# Finding the pressure at which GaBN2 (R3m) reaches a target mean nearest-neighbour distance

Problem: for GaBN2 (R3m), which pressure brings the mean nearest-neighbour distance to 1.648 Å within 0.002 Å? Each trial is a PET-OMat-S calculation in UPET. Only the settings 0, 5, 10 and 20 GPa can be used for runs.

Start at 0 GPa: the result is 1.659 Å. So far the result is too high, and pressure usually brings the atoms closer together. This points to 5 GPa, which gives 1.649 Å. The result meets the target 1.648 Å within the tolerance, so no further run is needed.